We want to find the biaxial strain in the (0001) plane at which the density of TaN (WC type) reaches 14.3 g/cm³, within 0.1 g/cm³. We answer this with calculations using r2SCAN in VASP 6.6.1. Only the following settings are possible for the runs: -1.5, 0, +1.5 and +3 %.

We begin with a run at 0 %. It gives 15.0 g/cm³. The result was too high, so the setting had to change. From physics, stretching a crystal usually lowers its density. This points to +1.5 %, which gave 14.6 g/cm³. We draw a straight line through the last two results. It meets the target at about +2.6 %. So we run at +3 %, the closest available setting, and get 14.2 g/cm³. This is within the tolerance of the target, so the search ends.